Finding the biaxial strain in the (0001) plane that gives MgZnNF (P-6m2) a target density

The aim is to find the biaxial strain in the (0001) plane that brings the density of MgZnNF (P-6m2) to 4.413 g/cm³, with a tolerance of 0.010 g/cm³. Runs were done with PBEsol in VASP. Apart from -3, -2, -1 and 0 %, no settings are accessible to the runs.

Starting at 0 %, the result is 4.282 g/cm³. The value so far is too low. Since stretching a crystal usually lowers its density, the next run uses -1 %, which gives 4.345 g/cm³. From a straight line through the two most recent results, the target should be met near -2.1 %. The run was made at -2 %, the nearest possible setting, giving 4.410 g/cm³. This falls within the tolerance, so the search is complete after three runs.